The question addressed here is at which pressure the volume per atom of Ta2Nb3N5 (C2/m) comes to 10.85 Å³, allowing a deviation of 0.01 Å³. Calculations with PET-OMat-S, run in UPET 0.3.1, are used to answer it. Calculations in this data set can be run only at 0, 2, 4 and 8 GPa, and no intermediate settings are available.

The search begins at 0 GPa, where the result is 10.99 Å³. The value so far was too high, and since pressure lowers the volume per atom, the search moved to 2 GPa, which gave 10.92 Å³. Drawing a straight line through the two most recent results puts the target at about 4.0 GPa. The closest setting that can be used is 4 GPa, which gives 10.84 Å³. That result lies close enough to the target of 10.85 Å³, and no further runs were needed.